The question is which of 13 crystals with the cubic perovskite structure that contain fluorine has a longitudinal speed of sound of 4.310 km/s, within 0.080 km/s. I calculate the longitudinal speed of sound for one candidate at a time with r2SCAN in VASP.

From earlier calculations I already have the mean nearest-neighbour distance for every candidate:

| candidate | mean nearest-neighbour distance (Å) |
|---|---|
| KMnF3 | 2.2652 |
| MgAgF3 | 2.1124 |
| KCoF3 | 2.1843 |
| CsCdF3 | 2.4296 |
| KCaF3 | 2.3934 |
| MnTlF3 | 2.2926 |
| CsMgF3 | 2.2663 |
| KFeF3 | 2.2137 |
| RbCaF3 | 2.4144 |
| KNiF3 | 2.1700 |
| CsMnF3 | 2.3403 |
| CaTlF3 | 2.4102 |
| RbMgF3 | 2.1931 |

Among crystals with the cubic perovskite structure that contain fluorine, a larger mean nearest-neighbour distance has mostly gone with a lower longitudinal speed of sound in earlier results. I let this guide my choice.

I begin with CsMgF3 and obtain a longitudinal speed of sound of 5.230 km/s. Too high. The next candidate has a larger mean nearest-neighbour distance: KCaF3 (2.3934 Å). The result is 5.967 km/s. For KCaF3, the value went the wrong way, contrary to the rule of thumb, so the mean nearest-neighbour distance does not decide everything. I go on. Since the result exceeds the target, I choose CsCdF3, with a larger mean nearest-neighbour distance of 2.4296 Å. It yields 4.331 km/s. This crystal is the one I was looking for, so the search ends here.